### Solving for strain along [010] under uniaxial stress: the volume per atom of SrRuO3 (Pnma)

For SrRuO3 (Pnma), we search for the strain along [010] under uniaxial stress at which the volume per atom equals 12.577 Å³ within 0.005 Å³. All runs use MACE-MPA-0 in MACE. Runs are possible at 0, +1, +2 and +3 %, and at no other setting.

We begin with +2 %. The result is 12.615 Å³. We know that stretching a crystal usually gives it more volume. With the current value too high, this points to 0 %, which yields 12.544 Å³. A straight line through the last two runs reaches the target at about +0.9 %. The nearest available setting, +1 %, gives 12.580 Å³. We accept this result, since it falls within the tolerance around the target 12.577 Å³. The search ends after three runs.

Below, the runs appear in the order in which we perform them.

| strain (%) | volume per atom (Å³) |
|---|---|
| 2 | 12.615 |
| 0 | 12.544 |
| 1 | 12.580 |